# Which of the crystals of space group P-42m has the wanted longitudinal speed of sound

Which of 11 crystals of space group P-42m has a longitudinal speed of sound of 3.31 km/s, within 0.07 km/s? The longitudinal speed of sound is calculated for one candidate at a time, with Stillinger-Weber in LAMMPS.

Each candidate has a known mean nearest-neighbour distance from earlier calculations. See the table.

```
candidate   mean nearest-neighbour distance (Å)
Zn4TeSeS2                                 2.425
Hg4Te2SeS                                 2.629
Cd4TeSe2S                                 2.605
Zn2CdHgS4                                 2.402
Hg4TeSe2S                                 2.606
Zn4Te2SeS                                 2.467
Zn4TeSe2S                                 2.439
ZnCdHg2S4                                 2.437
Zn2CdHgTe4                                2.692
ZnCdHg2Te4                                2.715
Cd4Te2SeS                                 2.633
```

Earlier results for crystals of space group P-42m show that a larger mean nearest-neighbour distance mostly goes with a lower longitudinal speed of sound. We use this to choose.

The first candidate is ZnCdHg2S4. Its longitudinal speed of sound comes out as 4.10 km/s. Too high. Next is Cd4TeSe2S, whose mean nearest-neighbour distance is larger (2.605 Å). The result is 4.04 km/s. This is too high, so we need a larger mean nearest-neighbour distance. Zn2CdHgTe4 has 2.692 Å. Its result is 3.35 km/s. This crystal fits. The search stops here.